Finding the strain along [001] under uniaxial stress that gives Ba2TaBiO6 (Fm-3m) the wanted maximum zone-centre phonon frequency without LO shift

For Ba2TaBiO6 (Fm-3m), I searched for the strain along [001] under uniaxial stress that gives a maximum zone-centre phonon frequency without LO shift of 794.69 cm⁻¹, within 0.80 cm⁻¹. The runs used PET-MAD-S 1.6+D3(BJ) in UPET. Any run would have to use one of -1.5, -0.75, 0, +0.75 and +1.5 %.

The first run, at -0.75 %, gives 796.11 cm⁻¹. This is too high. I needed a second point to see the direction. At +0.75 % I get 789.48 cm⁻¹. The target is bracketed by -0.75 % and +0.75 %. A run at 0 %, between the two, gives 792.14 cm⁻¹. No setting meets the tolerance. -0.75 % and 0 % are neighbours, and the target of 794.69 cm⁻¹ falls between their results. Both miss it by too much. The nearest is -0.75 % at 796.11 cm⁻¹. Interpolating linearly, the target would be reached near -0.48 %.